At which strain along [100] under uniaxial stress does the volume per atom of Al3InP4 (Amm2) come to 22.325 Å³, within 0.020 Å³? This is answered by PBE calculations carried out in VASP 6.6.1. Results can be obtained at 0, +0.75, +1.5 and +2.25 % and at no intermediate or additional settings.

The first run, at 0 %, gives 22.123 Å³. It is known that stretching a crystal usually gives it more volume. With the current value too low, +0.75 % was therefore chosen next, and 22.203 Å³ was obtained. Not far enough yet. The next run is made further on, at +1.5 %, and gives 22.281 Å³. From a straight line through the last two results, the target is expected at about +1.92 %. The run at +2.25 %, the nearest possible, gives 22.357 Å³. No setting meets the target. The target of 22.325 Å³ lies between the results for the neighbouring settings +1.5 % and +2.25 %, but neither result is within the tolerance. The closest is +2.25 %, with 22.357 Å³. A straight-line interpolation between the two reaches the target at about +1.93 %.